**TiCu (P4/nmm): setting the strain normal to the plane by biaxial strain in the (100) plane**

The task: find the biaxial strain in the (100) plane at which the strain normal to the plane of TiCu (P4/nmm) comes to 1.3 %, within 0.3 %. The runs use GAM in VASP 6.6.1. The choice of settings is fixed. Calculations can be done at -2.4, -1.2, +1.2 and +2.4 %, and at no other values.

The search begins at −2.4 %, with a result of 2.9 %. Here the result is too high. It is known that a crystal that is stretched in a plane usually gets thinner across it. Following this, we try +1.2 %. It yields −1.3 %. Draw a straight line through the last two results. It hits the target at about −1.0 %. We run the nearest setting, −1.2 %, and get 1.4 %. Target reached: −1.2 % gives 1.4 %. The search needed three runs.

Below, the same runs are shown as a table, from first to last.

| strain (%) | normal strain (%) |
|---|---|
| −2.4 | 2.9 |
| 1.2 | −1.3 |
| −1.2 | 1.4 |